We want the phonon-limited resistivity at 300 K of MoP (WC type) to be 8.3 μΩ cm, within 0.1 μΩ cm. The question is which pressure gives this. Calculations with PBEsol in the unnamed plane-wave code answer it. A calculation is possible at 0, 4, 8 and 16 GPa, but at no other setting.

First, a run at 0 GPa. This gives 10.2 μΩ cm. Since the first run sits at the end of the range and gives a value that is too high, only one direction is open. We try 4 GPa. This gives 9.6 μΩ cm.

Fit a straight line to the last two points. The target falls at about 12.7 GPa. So the next run is at 16 GPa. It gives 8.3 μΩ cm. This meets the target of 8.3 μΩ cm within the tolerance. The search took three runs.

The next table sums up every run described above. The order is the order of the runs.

<table>
<tr><th>pressure (GPa)</th><th>resistivity from phonons at 300 K (μΩ cm)</th></tr>
<tr><td>0</td><td>10.2</td></tr>
<tr><td>4</td><td>9.6</td></tr>
<tr><td>16</td><td>8.3</td></tr>
</table>